Finding a match for a given Debye temperature in crystals of three elements

Task: find which of 11 crystals of three elements has a Debye temperature of 438.3 K, within 20.0 K. The Debye temperature is calculated for one candidate at a time, with PBEsol in SIESTA 5.4.2.

Mean nearest-neighbour distance for each candidate, known from earlier calculations:

| candidate | structure | mean nearest-neighbour distance (Å) |
|---|---|---|
| Al2SbP | P3m1 | 2.464 |
| K2Na3Cl5 | I4/mmm | 2.824 |
| Ge3Se2S | Immm | 2.741 |
| Cu2AgRh | P2/m | 2.639 |
| TiCrH | Amm2 | 1.828 |
| GaBN2 | P3m1 | 1.661 |
| LiInTe2 | I-42d | 2.758 |
| Cu3IO | Pm-3m | 2.261 |
| InPtSn | half-Heusler | 2.788 |
| MgZnO2 | P3m1 | 1.977 |
| HfPtSi | half-Heusler | 2.619 |

Earlier results for crystals of three elements show that a larger mean nearest-neighbour distance mostly goes with a lower Debye temperature. This guides the choice.

Run 1 is LiInTe2. The Debye temperature comes out at 154.2 K. Too low, so we look for a smaller mean nearest-neighbour distance. Cu3IO has 2.261 Å. It gives 146.1 K. Cu3IO went the wrong way. So the mean nearest-neighbour distance is not all that counts. We go on. Since the value is too low, GaBN2 is chosen for its smaller mean nearest-neighbour distance of 1.661 Å. Its result is 846.9 K. A linear estimate puts the target at about 2.011 Å in mean nearest-neighbour distance. The nearest candidate left is MgZnO2, with 1.977 Å. Result: 446.0 K. This crystal fits the target 438.3 K. The search ends here, after four runs.